Finding the biaxial strain in its plane at which ZnH2O2 (single layer) reaches a target ionisation energy

The task is to find the biaxial strain in its plane at which ZnH2O2 (single layer) has an ionisation energy of 3.824 eV, to within 0.009 eV. Calculations with PBEsol, performed in VASP, provide the answer. Only the settings 0, +0.5, +1 and +2 % can be used in the calculations.

We begin at +2 % and obtain 3.905 eV. An initial value above the target, obtained at the limit of the range, left settings on only one side to try. Next was +0.5 %: 3.776 eV. According to a straight line through the last two points, the target lies at roughly +1.06 %. At +1 %, the nearest available setting, the value is 3.822 eV. The result falls within the tolerance, and the search stops after three runs.